Screening crystals of space group Amm2 for a target minimum direct gap

This search looks among 13 crystals of space group Amm2 for one with a minimum direct gap of 0.609 eV, within 0.100 eV. Candidates are calculated one by one with PBE in VASP 6.6.1. Earlier calculations give the formation energy of each candidate. The table lists these values.

```
candidate	formation energy (eV/atom)
Ta3VO10	-2.644
Ba3ZrTiSnO9	-2.854
Sr2ScTaO6	-3.147
Mg2Zn2SeS3	-1.059
Ga4Au4TeSe6S	-0.217
SrLa4PbO8	-2.926
HfPbO3	-2.584
LaLu2AlO6	-3.262
KLaSn2O6	-2.112
Ba2Sr2RuMoO8	-2.322
Zn3CdSeS3	-0.702
NaLaZr2O6	-3.182
MgZnCd2S2O2	-1.169
```

We choose candidates using a trend in earlier results for crystals of space group Amm2. In these, the minimum direct gap is mostly smaller when the formation energy is higher.

For MgZnCd2S2O2, the first candidate, the calculated minimum direct gap is 1.095 eV.

The result is above the target. The next choice is Zn3CdSeS3, with a higher formation energy of -0.702 eV/atom. It gives 0.999 eV.

The value exceeds the target. Ga4Au4TeSe6S, whose formation energy is higher at -0.217 eV/atom, is calculated next. It gives 0.624 eV.

This crystal meets the target. The search took three runs.